The runs below search 14 crystals that contain cadmium for one whose band gap is 1.3 eV, allowing 0.1 eV either way. Each run covers one candidate and uses r2SCAN in VASP 6.6.1. The geometries were not relaxed with the method used for the values here, but with LDA. Below, the candidates are listed with their mean atomic mass, which did not need to be calculated for the search.

| candidate | structure | mean atomic mass (u) |
|---|---|---|
| Cd4HgSeS4 | I-4m2 | 85.74 |
| Ga2Cd3SiO8 | Cm | 45.20 |
| Zn4CdTe3Se2 | Cm | 91.47 |
| ZnCdPF | P-6m2 | 56.94 |
| Al2Cd3SiO8 | Cm | 39.09 |
| K2CdSe2O6 | R-3m | 40.41 |
| In2Cd3SiO8 | Cm | 51.64 |
| Cd2SnTeSe2 | I4/mmm | 104.85 |
| Cd3HgTe3S | R3m | 119.08 |
| CdSiAs2 | P3m1 | 72.58 |
| V2CdHgO7 | C2 | 47.90 |
| VCd2AsO7 | Cm | 42.06 |
| Mg3ZnCd4S8 | Pm | 52.78 |
| Cd4PbSeS4 | I-4m2 | 86.41 |

Within crystals that contain cadmium, previous results show an opposite trend between the two properties: as the mean atomic mass increases, the band gap mostly decreases. The next candidate is chosen with this in mind.

First, Al2Cd3SiO8 is calculated. Its band gap is 1.5 eV. That is above the target. The next candidate therefore has a higher mean atomic mass: Ga2Cd3SiO8, at 45.20 u, which gives 1.3 eV. With this result the search is complete. It took two runs in total.